The effective hole mass of crystals that contain tellurium and selection of a candidate with the target value

The aim was to find which of 12 crystals that contain tellurium has an effective hole mass of 0.31 mₑ to within 0.01 mₑ. Candidates were calculated one after another with VASP at the LDA level. For each candidate, the minimum direct gap obtained in earlier calculations is summarized in the table below.

```
candidate	minimum direct gap (eV)
Mg5CdTe6 (C2)	1.13
Cd6TeSe5 (R3)	0.43
ZnCd3Te2Se2 (Cmm2)	0.45
SrTe (rock salt)	2.20
Sb2TeSeS (R3m)	0.33
SiTe2O6 (P2_1/c)	3.63
CdPbTeSe (P3m1)	1.01
Mg5Te4S (R3m)	1.78
Zn2TeSe (P3m1)	0.45
Al2CdTe4 (I-4)	1.70
Mg2GaAgTe4 (I-42m)	1.20
Mg2CdHg2Te5 (I-4m2)	0.52
```

Earlier results for crystals that contain tellurium show that those with a larger minimum direct gap mostly have a larger effective hole mass. This trend was used to guide the choice of candidates. For Mg2GaAgTe4, the first candidate, the effective hole mass was calculated as 0.29 mₑ. Since the value fell short of the target, Al2CdTe4, with a larger minimum direct gap of 1.70 eV, was calculated next, yielding 0.27 mₑ. Contrary to expectation, the value obtained for Al2CdTe4 lies further from the target, showing that the minimum direct gap alone does not govern the outcome. The search was continued. Since the value fell short of the target, SrTe, with a larger minimum direct gap of 2.20 eV, was calculated next, yielding 0.31 mₑ. Agreement within the tolerance was thereby obtained, and the search among the crystals was ended after three runs.